17 crystals that contain tellurium are candidates. Goal: band gap 0.543 eV within 0.090 eV. The band gap of each is computed in turn with HSE06@PBE in GPAW. Geometry relaxation was done separately, with LDA.

Candidates, with mean atomic mass as already known:

```
candidate         structure  mean atomic mass (u)
BeTe            zinc blende                    68
CdPbTeSe               P3m1                   132
Na2Zn3Te4             P-43m                    84
KTlTeCl6           P4_2/mmc                    65
Ge3TeSeS               P3m1                    76
Pb3TeSe2               C2/m                   151
Mg4TeSe2S              Amm2                    52
Zn8Cd2Te3Se4S3           Pm                    77
MgPbTeSe               P3m1                   110
YInAg2Te4               I-4                   116
Cd6Te3SeS2               Cm                   100
Zn4TeSe2S              Amm2                    72
Zn2CdHg2Te5              Cm                   128
CdTe               wurtzite                   120
Cd4Te3S               P-43m                   108
Y4Te4SeS               Imm2                    98
Cs2Zn3TeN2           P6/mmm                    77
```

Guide for the choice: in earlier results on crystals that contain tellurium, those with a higher mean atomic mass mostly had a smaller band gap.

The search begins with CdTe, which gives 1.615 eV. Too high. Next is Pb3TeSe2, with the higher mean atomic mass of 151 u, giving 0.495 eV. This crystal matches the target of 0.543 eV. The search ends after two runs.